### Finding a crystal with the right substitution energy among point defects in crystals that contain carbon

Which of 9 point defects in crystals that contain carbon has a substitution energy of 0.873 eV, within 0.200 eV? We calculate the substitution energy with HSE06 in the unnamed code, one candidate at a time.

From earlier calculations, we already know the change in volume per atom of each candidate. They are listed here.

\begin{tabular}{lrrr}
\hline
candidate & crystal structure & defect & change in volume (\%) \\
\hline
TaNb2SiC4 & P3m1 & N-doped, cell of 32 atoms & -0.51 \\
Ti10Ga6C & P-31m & Ge-doped, cell of 51 atoms & -0.19 \\
Ga2Mo2C & P6\_3/mmc & Sn-doped, cell of 40 atoms & 0.85 \\
CaC2 & C2/m & Ge-doped, cell of 72 atoms & 1.36 \\
Ti3AlC & Pm-3m & Zr-doped, cell of 40 atoms & 1.24 \\
LaCO & C2/m & P-doped, cell of 24 atoms & 2.42 \\
Ta2GaC & P6\_3/mmc & Ge-doped, cell of 32 atoms & 3.67 \\
Ti2GaC & P6\_3/mmc & Sn-doped, cell of 32 atoms & 0.94 \\
Ti8C5 & R-3m & Ge-doped, cell of 26 atoms & 4.53 \\
\hline
\end{tabular}

Earlier results for point defects in crystals that contain carbon show that those with a larger change in volume per atom mostly have a higher substitution energy. We can use this to guide our choice. Starting with Ge-doped CaC2, we get a substitution energy of 2.603 eV. We are above the target, so we go to Ge-doped Ti10Ga6C, whose change in volume per atom of −0.19 % is smaller. This gives −0.818 eV. A linear estimate from the last two results suggests a change in volume per atom of about 0.58 %. Among the crystals still left, Sn-doped Ga2Mo2C is nearest, at 0.85 %. Its result is 0.309 eV. If the change in volume per atom and the result were linked by a straight line, the target would sit at about 1.37 %. We choose Zr-doped Ti3AlC, whose change in volume per atom of 1.24 % is closest, and get 0.461 eV. The search is now finished, and it has not found the crystal we were after. From the rule behind the search and the values computed so far, the change in volume per atom should fall between 1.24 % and 1.36 %. Checking the remaining candidates shows that none of them is in this range. The nearest result came from Zr-doped Ti3AlC, at 0.461 eV.